Which thickness of a film with (110) faces gives ZrHfC2 (P4/mmm) the wanted mean nearest-neighbour distance

I looked for the thickness of a film with (110) faces that brings the mean nearest-neighbour distance of ZrHfC2 (P4/mmm) to 2.278 Å, within 0.004 Å, using PBEsol in Quantum ESPRESSO and trying one setting after another. Runs are possible only at 4.6, 7, 9.3 and 11.6 Å, so that is the set of settings to choose from.

The first setting was 7 Å, with a result of 2.264 Å. This was below the target, but with only one run I could not tell which direction to take, so I tried 11.6 Å next and got 2.278 Å. Since this lies within the tolerance, the search was complete after two runs.